Using PBE+D3(BJ) in GPAW 26.7.0, candidates from 10 crystals of three elements are calculated one after another to find a bulk modulus of 163.8 GPa, within 2.0 GPa. From earlier calculations, the mean nearest-neighbour distances of the candidates are as follows.

| candidate | structure | mean nearest-neighbour distance (Å) |
|---|---|---|
| MgSiN2 | R3m | 1.79 |
| MgSnO2 | I4mm | 2.06 |
| Ga4Te3S | P3m1 | 2.53 |
| Ga2SeS | P-6m2 | 2.42 |
| MoSeS | R3m | 2.44 |
| TiSnSe4 | P3m1 | 2.63 |
| ZrHf2Se6 | P-31m | 2.67 |
| Sb2I3Cl3 | P31m | 2.82 |
| In3AsP2 | I-4m2 | 2.57 |
| TiPbBr6 | R3 | 2.58 |

In earlier results for crystals of three elements, the bulk modulus is mostly lower where the mean nearest-neighbour distance is larger. This is used to choose the next candidate.

The search opens with Ga2SeS, which gives 33.3 GPa.

Too low. Next comes MgSiN2, whose mean nearest-neighbour distance is smaller, at 1.79 Å, and its result is 163.6 GPa.

That value lies close enough to 163.8 GPa, and this crystal ends the search after two runs.